Screening crystals that contain manganese for a chosen longitudinal speed of sound

The question is which of 11 crystals that contain manganese has a longitudinal speed of sound of 4.357 km/s, within 0.070 km/s. The longitudinal speed of sound is calculated for one candidate at a time with PET-OMat-S in UPET. The table below lists the volume per atom for each candidate, taken from earlier calculations.

| candidate | volume per atom (Å³) |
|---|---|
| MnZn6 (Cmmm) | 15.3 |
| TiMnRh2 (Heusler) | 14.5 |
| Na6MnCl8 (Fm-3m) | 24.2 |
| MnCrSe2 (P-3m1) | 18.9 |
| Mn9Ni2Pt (P4/mmm) | 11.9 |
| TaV2Mn3Sn2 (Amm2) | 15.6 |
| MnFePd2 (P4/mmm) | 14.4 |
| MnGeO3 (R3c) | 10.4 |
| MnCo2Ni4Pt (Pmm2) | 11.7 |
| TiMnZnPb (Pmm2) | 17.9 |
| MnCo2Ni (P4mm) | 10.8 |

Earlier results for crystals that contain manganese show that those with a larger volume per atom mostly have a lower longitudinal speed of sound, which helps guide the choice of the next candidate.

For the first candidate, MnCo2Ni4Pt, the calculated longitudinal speed of sound is 5.146 km/s. As the result lies above the target, the search continues with TiMnRh2, where the volume per atom is larger at 14.5 Å³, and obtains 5.016 km/s. That is too high, so the next candidate should have a volume per atom that is larger: TiMnZnPb, with 17.9 Å³. It gives 3.425 km/s. A straight line through the last two results puts the target at a volume per atom of about 15.9 Å³. Of the remaining candidates, TaV2Mn3Sn2 comes closest at 15.6 Å³, and it gives 4.360 km/s. That matches the target of 4.357 km/s, and the search ends after four runs.